The goal here is to find, among 10 crystals that contain oxygen, a crystal with an effective electron mass of 0.36 mₑ, within 0.02 mₑ. Each candidate is calculated separately with PBEsol in VASP.

For each candidate we already have the band gap from previous calculations:

| candidate | band gap (eV) |
|---|---|
| HfTiPb2O6 (Imm2) | 2.310 |
| InAsO4 (P3_121) | 2.374 |
| Sr2CdSi2O7 (P-42_1m) | 3.444 |
| SrTiO3 (R3m) | 1.908 |
| Cs3Rb5O4 (R3m) | 0.553 |
| CsClO3 (R3m) | 5.231 |
| MgZrO3 (Cmcm) | 3.043 |
| BPO4 (P1) | 5.446 |
| ZnCO3 (R-3c) | 3.608 |
| Mg3In2GeO8 (Cm) | 1.822 |

The choice of candidate is guided by earlier results for crystals that contain oxygen, in which a larger band gap mostly came with a larger effective electron mass. First, we calculate BPO4. The result is 0.81 mₑ. Since the result is above the target, we look for a smaller band gap. ZnCO3, at 3.608 eV, gives 0.67 mₑ. The value lies above the target. We therefore choose a crystal with a smaller band gap, namely HfTiPb2O6 (2.310 eV), which gives 0.85 mₑ. For HfTiPb2O6, the value moved away from the target, contrary to the rule of thumb. This shows that the band gap does not decide everything, and we continue. Since the result is above the target, we look for a smaller band gap. Cs3Rb5O4, at 0.553 eV, gives 0.35 mₑ. This result meets the tolerance, so this crystal is the one we wanted.